Setting the volume per atom of ZrIr3 (Cu3Au type) by adjusting the biaxial strain in the (001) plane

At what biaxial strain in the (001) plane does ZrIr3 (Cu3Au type) reach a volume per atom of 15.30 Å³, to within 0.03 Å³? Calculations with LDA in VASP answer this. Any answer must be taken from the settings that can actually be run, which are -1.5, 0, +1.5 and +3 %.

Starting at 0 %, the result is 15.07 Å³.

The current value is too low. It is known that stretching a crystal usually gives it more volume, so +1.5 % is the sensible next step. The run at +1.5 % gives 15.29 Å³.

With 15.29 Å³ at +1.5 %, the target of 15.30 Å³ is met, after two runs in total.